# Search over biaxial strain in the (010) plane for the wanted minimum direct gap of KLaSn2O6 (Amm2)

For KLaSn2O6 (Amm2), we are looking for the biaxial strain in the (010) plane that gives a minimum direct gap of 1.62 eV within 0.03 eV. Each run is a PBEsol calculation in SIESTA. All geometries come from an earlier relaxation with PBE. The available settings are -2, -1, 0, +1 and +2 %, and nothing in between can be run.

At 0 %, the starting point, the result is 1.37 eV. That is too low, and one run doesn't tell us which way to go, so we tried +1 % next. It gives 1.20 eV.

That moved us away from the target, so we turned around and ran -1 %, which gives 1.50 eV. Drawing a straight line through the last two results puts the target near -1.8 %. We ran the closest available setting, -2 %, and got 1.61 eV. That result falls inside the tolerance, which completes the search.